The target is a density of 8.62 g/cm³ for Cu2AgSn (P-6m2), with a tolerance of 0.01 g/cm³. The setting varied is biaxial strain in the (0001) plane, and each point is calculated with PET-OMAD-S in UPET. Calculations are available only at -1.6, -0.8, 0, +0.8 and +1.6 %.

The search begins at 0 %, with a result of 8.50 g/cm³. The current value is too low. It is known that stretching a crystal usually lowers its density. Accordingly, -0.8 % comes next and yields 8.56 g/cm³. A straight line through the two latest results crosses the target at roughly -1.60 %. With -1.6 % as the nearest available setting, the run gives 8.62 g/cm³. This is within the tolerance, so the search ends after three runs.